Searching crystals of space group R3m that contain arsenic for a target effective hole mass

In this example we search 13 crystals of space group R3m that contain arsenic for an effective hole mass of 0.13 mₑ, allowing 0.01 mₑ, and we calculate the effective hole mass of one candidate at a time with LDA in CP2K 2026.2. From earlier calculations we already know the minimum direct gap of each candidate, as listed in the following table.

```json
[
  {"candidate": "Al4AsP3", "minimum direct gap (eV)": 2.176},
  {"candidate": "Al4Sb3As", "minimum direct gap (eV)": 0.522},
  {"candidate": "Al3InAs4", "minimum direct gap (eV)": 1.004},
  {"candidate": "B4AsP3", "minimum direct gap (eV)": 2.752},
  {"candidate": "Al4SbAs3", "minimum direct gap (eV)": 0.864},
  {"candidate": "Al2Ga2Sb3As", "minimum direct gap (eV)": 0.377},
  {"candidate": "Al7AsP6", "minimum direct gap (eV)": 2.195},
  {"candidate": "Ga3AlAs4", "minimum direct gap (eV)": 0.665},
  {"candidate": "B2SbAs", "minimum direct gap (eV)": 1.695},
  {"candidate": "Al2Ga3As5", "minimum direct gap (eV)": 0.844},
  {"candidate": "Al7As5P2", "minimum direct gap (eV)": 2.128},
  {"candidate": "Ga4AsP3", "minimum direct gap (eV)": 1.180},
  {"candidate": "Al3Ga4As7", "minimum direct gap (eV)": 0.875}
]
```

Our choice is guided by earlier results for crystals of space group R3m that contain arsenic, in which a larger minimum direct gap mostly went along with a larger effective hole mass.

The first candidate is Al4AsP3, and the calculation gives an effective hole mass of 0.34 mₑ.

Since the result is too high, Ga3AlAs4 comes next. Its minimum direct gap of 0.665 eV is smaller. The calculation gives 0.10 mₑ.

To raise the result, a candidate with a larger minimum direct gap is selected: Al4SbAs3 (0.864 eV), giving 0.26 mₑ.

A linear estimate from the last two results places the target near a minimum direct gap of 0.702 eV. Among those left, Al2Ga3As5 comes closest with 0.844 eV, and the calculation gives 0.13 mₑ.

With this result inside the tolerance, we have found the crystal we were looking for.